## Matching a wanted ionisation energy within films with (11-20) faces

Among 11 films with (11-20) faces, we look for one with an ionisation energy of 6.0 eV, within 0.1 eV. Each candidate is calculated in turn with HSE06@PBE in GPAW. Before these calculations, the crystal structures had been relaxed with PBE.

Previous calculations supply the following values of band gap:

```
candidate           crystal structure                    film  band gap (eV)
CsKBr2(11-20)                    R-3m                   9.9 Å            4.9
Al4Ga6Sb5P5(11-20)                  –   9 Å, P at the surface            1.0
SiGe5(11-20)                     P3m1         6.1 Å, H-capped            1.9
Zn6Cd2TeS7(11-20)                   –  8 Å, Te at the surface            3.2
MgZn2SeS2(11-20)                 P3m1                   4.0 Å            3.8
GaP(11-20)                   wurtzite                   3.9 Å            2.8
TlBiS2(11-20)                    R-3m                   8.3 Å            2.2
NaBiSeS(11-20)                    R3m                   4.1 Å            2.9
GaInAsP(11-20)                    R3m                  10.4 Å            1.6
Cd2TeSe(11-20)                    R3m                   6.8 Å            2.1
ZnCdTeSe(11-20)                   R3m                   6.6 Å            2.3
```

Previous work on films with (11-20) faces shows that their band gaps and ionisation energies mostly increase together, which guides the selection. The calculation for GaInAsP(11-20), the first candidate, gives 5.4 eV. This is too low, so a crystal with a larger band gap is next: GaP(11-20), with 2.8 eV. It gives 6.3 eV. The last two results, joined by a straight line, reach the target at a band gap of about 2.4 eV. Next comes ZnCdTeSe(11-20), the closest left at 2.3 eV, which gives 6.0 eV. Its value matches the target of 6.0 eV within the tolerance, so this is the crystal the search looked for.